We want to find the pressure at which CuBiF4 (R-3m) has a mean nearest-neighbour distance of 2.1908 Å, to within 0.0050 Å. The calculations use r2SCAN in VASP. Only the settings 0, 2.5, 5, 7.5 and 10 GPa can actually be computed here.

Starting at 0 GPa, we obtain 2.2946 Å. We are too high at the moment. Recall that pressure usually brings the atoms closer together. Following that, we try 2.5 GPa next, which gives 2.2582 Å. The last two runs, joined by a straight line, point to roughly 7.1 GPa. We take 7.5 GPa, the nearest option, which gives 2.2078 Å. From a linear estimate, the target should lie near 9.2 GPa. The closest setting available is 10 GPa, giving 2.1874 Å. This is within the tolerance, and no further runs are needed.